We want to know the biaxial strain in the (100) plane at which YVO4 (I4_1/amd) has a strain normal to the plane of -1.09 %, to within 0.10 %. The runs below were done with r2SCAN in VASP. Results can be looked up for the settings -2, -1, +1 and +2 %, but not for any intermediate setting.

Starting at -1 %, we obtain 0.55 %. The value so far is too high. Since a crystal that is stretched in a plane usually gets thinner across it, the next run moves to +2 %, which gives -1.08 %. With this result the target of -1.09 % is met, and the search ends.